Among 14 crystals that contain indium, I look for one whose formation energy is −0.248 eV/atom within 0.050 eV/atom. Each candidate gets its own PBE calculation in GPAW.

The table gives the mean nearest-neighbour distance of each candidate, taken from earlier calculations.

```
candidate            mean nearest-neighbour distance (Å)
Al3InN4 (C2/m)                                     2.052
ScAlGaInN4 (P2/m)                                  2.145
TaInS2 (P-6m2)                                     2.585
In2Au3 (P-3m1)                                     2.829
InAu (rock salt)                                   2.873
Zn2In2O5 (P6_3/mmc)                                2.039
InFeCo2 (Heusler)                                  2.588
AlGa3In2As6 (P3m1)                                 2.521
InAuTeSe (R3m)                                     2.718
YSc2InN4 (Cmmm)                                    2.318
Ga2In2As3P (P3m1)                                  2.522
In6GeS (P-6m2)                                     2.747
LiIn4Cu (I422)                                     2.850
In2CuAgSe4 (Aem2)                                  2.504
```

In earlier results for crystals that contain indium, the formation energy was mostly higher when the mean nearest-neighbour distance was larger. This guides the search.

For LiIn4Cu, the first candidate, the formation energy comes out as −0.081 eV/atom. Too high, so I move to a smaller mean nearest-neighbour distance and pick In6GeS (2.747 Å). The result is 0.066 eV/atom. The result for In6GeS moved away from the target, against the rule of thumb, so the mean nearest-neighbour distance is not all that counts. I continue the search. Since the result exceeds the target, the next candidate has a smaller mean nearest-neighbour distance. We take Ga2In2As3P (2.522 Å) and find −0.278 eV/atom. That matches the target of −0.248 eV/atom within the tolerance, and I stop after three runs.